Finding the strain along [010] under uniaxial stress that gives CdSnO3 (Pnma) the wanted minimum direct gap

At which strain along [010] under uniaxial stress does the minimum direct gap of CdSnO3 (Pnma) reach 2.464 eV, within 0.004 eV? To answer this, we ran HSE06@PBE calculations in GPAW. The crystal structures were relaxed with r2SCAN before these calculations. Keep in mind that results exist only at 0, +0.75, +1.5 and +2.25 %.

The first run, at 0 %, gives 2.486 eV. An extreme setting was tried first. The value there is too high. Only one direction is left open. Setting +0.75 % is run next. It yields 2.461 eV. That result is within the tolerance, which ends the search.